## Matching a target ionisation energy within a set of films that contain zinc

Target: an ionisation energy of 7.1 eV, within 0.1 eV, among 9 films that contain zinc. Candidates are calculated one at a time with HSE06@PBE in GPAW. Structures: relaxed with PBEsol prior to these calculations. Previously calculated band gaps of the candidates are as follows.

```
candidate       crystal structure                    film  band gap (eV)
ZnBeO2(110)                 I-42d                   7.5 Å          4.513
ZnSnSb2(110)                    –  9 Å, Sb at the surface          0.464
ZnO(100)                 P4_2/mnm                   8.3 Å          2.878
Li2ZnGeO4(010)               C2/m                   5.8 Å          4.462
Zn5Te4Se(100)                 I-4                   4.7 Å          2.786
ZnSnO3(001)                  C2/m                   5.9 Å          3.552
CdZnS2(11-20)                P3m1                   5.9 Å          3.332
ZnCd2SeS2(010)               Imm2                   6.1 Å          2.575
MgZn2O3(11-20)               P3m1                   9.7 Å          3.356
```

Among films that contain zinc, a larger band gap mostly goes with a higher ionisation energy, according to earlier results. The search uses this.

1. First candidate: CdZnS2(11-20). Its ionisation energy is 6.8 eV.
2. That is too low. Next comes a crystal with a larger band gap: ZnSnO3(001), at 3.552 eV. It gives 9.0 eV.
3. Above target. MgZn2O3(11-20), whose band gap is smaller at 3.356 eV, gives 7.1 eV.

This crystal matches the target of 7.1 eV. The search ends after three runs.